## Matching a required ionisation energy within a set of films that contain zinc

Here the search runs over 11 films that contain zinc. The aim is an ionisation energy of 5.350 eV, within 0.100 eV, and each candidate is calculated separately with PBE in GPAW 26.7.0 with local orbitals. Previous calculations provide the band gap for all candidates. They are shown in the table that follows.

```
candidate,crystal structure,film,band gap (eV)
ZnTe(110),zinc blende,8.7 Å,1.81
Na2ZnGeO4(010),C2/m,7.6 Å,1.25
MgZnF4(100),Cmmm,13.4 Å,4.13
ZnSnO3(001),C2/m,15.3 Å,1.53
ZnSnBi2(11-20),R3m,4.7 Å,0.42
Zn4Te2SeS(010),Cm,8.3 Å,1.93
ZnCdTe2(11-20),P3m1,9.0 Å,1.79
MgZnO2(11-20),P3m1,6.6 Å,2.18
CaZn2Sb2(10-11),P-3m1,10.4 Å,0.46
ZnGeAsP(11-20),R3m,4.0 Å,1.15
ZnSnSb2(110),I-42d,9.0 Å,0.16
```

For films that contain zinc, previous results indicate that the band gap and the ionisation energy tend to rise together, those with a larger band gap mostly having a higher ionisation energy. We use this to pick candidates.

The first candidate is ZnSnBi2(11-20), whose ionisation energy comes out as 4.284 eV.

To bring the value up, we move to a larger band gap and take ZnGeAsP(11-20), at 1.15 eV. The calculation gives 5.414 eV.

Since the result is within the tolerance, the search has found its crystal.